## The Fermi velocity as a search criterion across crystals that contain zirconium

The goal is a Fermi velocity of 2.28 ×10⁵ m/s, within 0.20 ×10⁵ m/s. We test 9 crystals that contain zirconium one by one, using SCAN in GPAW. The structures come from an earlier relaxation with r2SCAN. For each candidate, the known mean atomic mass is given below.

| candidate | structure | mean atomic mass (u) |
|---|---|---|
| ZrTiGe | R3m | 70.6 |
| ZrWC2 | Pmm2 | 74.8 |
| SrZrPI | R3m | 84.2 |
| ZrPbPI | R3m | 114.1 |
| ZrAl2 | P6/mmm | 48.4 |
| ZrTiC | R3m | 50.4 |
| ZrTiSi | R3m | 55.7 |
| ZrNbNi2 | Pm | 75.4 |
| ZrC2 | P6/mmm | 38.4 |

Among crystals that contain zirconium, those with a higher mean atomic mass mostly have a lower Fermi velocity, according to earlier results. The search uses this trend.

A first calculation, for ZrAl2, gives 6.66 ×10⁵ m/s. This is too high, so a crystal with a higher mean atomic mass is next: SrZrPI, with 84.2 u. It gives 1.54 ×10⁵ m/s. The last two results suggest, by a linear estimate, a mean atomic mass of about 79.0 u. ZrNbNi2 is closest among those left, at 75.4 u. It yields 2.09 ×10⁵ m/s. This crystal matches the target of 2.28 ×10⁵ m/s. No further candidates are needed.